In this example we ask at which biaxial strain in the (001) plane the maximum atomic spin moment of Fe2Co2N (P4/mmm) reaches 2.81 μB, within 0.01 μB. We answer the question with calculations using LAK in VASP. The crystal structures used here had previously been relaxed with PBE. It should be kept in mind that runs are possible at -3.6, -2.4, -1.2 and 0 % and at no other settings.

The first run, at 0 %, gives 2.90 μB. Since the first run sat at the edge of the available settings and its value was too high, the remaining settings all lie on one side. Of these, -1.2 % is tried next and gives 2.88 μB. The change went the right way but fell short. A further step, to -3.6 %, yields 2.81 μB. The result meets the target of 2.81 μB within the tolerance, and no further runs are needed.